Which of 9 crystals of space group R-3m that contain cobalt has an elastic constant C11 of 402.7 GPa, within 7.0 GPa? We calculate the elastic constant C11 for one candidate at a time, with PET-OMat-S in UPET.

Each candidate's volume per atom is known from earlier calculations and is shown below.

```
candidate   volume per atom (Å³)
Mn3Co4                      10.3
GaTlCo4Re2                  13.7
CoPtSi2Ge2                  15.7
Co4Rh                       11.7
CoNiSi2Ge2                  14.1
CoPdSi2Ge2                  15.6
Al2Co2Cu                    12.7
Co3Rh                       11.9
GaTlFe2Co4                  12.8
```

Earlier results show a rule for crystals of space group R-3m that contain cobalt: if the volume per atom is larger, the elastic constant C11 is mostly lower. The choice follows this rule.

We start with Al2Co2Cu. Its elastic constant C11 comes out as 192.0 GPa.

Since the value is too low, the next candidate has a smaller volume per atom: Mn3Co4 with 10.3 Å³, giving 398.4 GPa.

That is close enough to the target of 402.7 GPa, so this crystal is the answer.